The question addressed by these EDIP calculations in LAMMPS is at which biaxial strain in the (0001) plane the in-plane stress of SiC (R3m) equals 3.84 GPa, within a tolerance of 0.80 GPa. Only the settings -1.6, -0.8, +0.8 and +1.6 % were available for the runs.

We start at -1.6 %, where the calculation yields -8.53 GPa. At this point the result is too low. It is known that more stretching needs more tensile stress. This points the search toward +0.8 %, where the value is 3.99 GPa.

Since this falls within the tolerance, the search is finished. An interpolation between the calculated points places the exact value of 3.84 GPa at about +0.771 %.